Which biaxial strain in the (001) plane gives HfTiGe2 (Pmma) the wanted in-plane stress

The aim is to find the biaxial strain in the (001) plane at which the in-plane stress of HfTiGe2 (Pmma) comes to 2.34 GPa, within 0.30 GPa, using PBE calculations in VASP. Calculations can be carried out only at the following settings: -1.5, -0.75, +0.75 and +1.5 %.

At -0.75 %, the first run gives -2.07 GPa.
At this stage the value is too low. Given that more stretching needs more tensile stress, +1.5 % is the setting to try next, and it gives 3.28 GPa.
Between -0.75 % and +1.5 % the target is crossed, so a run at +0.75 % follows, giving 1.80 GPa.
Results for the neighbouring settings +0.75 % and +1.5 % lie on either side of the target of 2.34 GPa, and both miss the tolerance. Closest is +0.75 %, which gives 1.80 GPa. A linear estimate between the two puts the target at about +1.02 %.